16 films that contain gallium are candidates. Goal: ionisation energy 4.63 eV within 0.03 eV. The ionisation energy of each is computed in turn with PBE in Quantum ESPRESSO. Earlier calculations give the following values of band gap for the candidates.

```
candidate           crystal structure                    film  band gap (eV)
Al3Ga2Sb5(11-20)                  R3m                   8.8 Å            0.7
Al3GaIn2N6(10-10)                P31m                   4.9 Å            0.7
GaIn3Sb4(010)                      Cm                   9.3 Å            0.7
Ga2InAsP2(100)                   Imm2                   4.0 Å            1.8
GaInSb2(11-20)                    R3m                   9.1 Å            0.6
Ga2In3As4P(11-20)                 R3m                   4.2 Å            1.6
GaInAsN(11-20)                   P3m1                   7.6 Å            0.5
Al2GaAsP2(11-20)                 P3m1                   5.9 Å            0.5
GaInBi2(11-20)                   P3m1                   7.0 Å            0.4
Ga3InO6(0001)                       –  9 Å, In at the surface            1.8
GaAs(110)                 zinc blende                  12.2 Å            0.9
GaIn4As5(100)                    Imm2                   6.5 Å            0.5
Ga5Sb4As(100)                    Imm2                   6.5 Å            0.2
GaTlTeSe(100)                  P4/mbm                   4.2 Å            1.0
Al2GaB3P3N3(10-10)               P31m                   9.6 Å            1.6
GaInCu2O4(11-20)                P-3m1                   8.0 Å            0.2
```

Among films that contain gallium, a larger band gap mostly goes with a higher ionisation energy, according to earlier results. The search uses this.

1. First candidate: Ga2InAsP2(100). Its ionisation energy is 5.38 eV.
2. Too high. Next is GaInAsN(11-20), with the smaller band gap of 0.5 eV, giving 5.09 eV.
3. Above target. GaInCu2O4(11-20), whose band gap is smaller at 0.2 eV, gives 4.63 eV.

With a target of 4.63 eV, this crystal meets the criterion, and no further crystals are needed.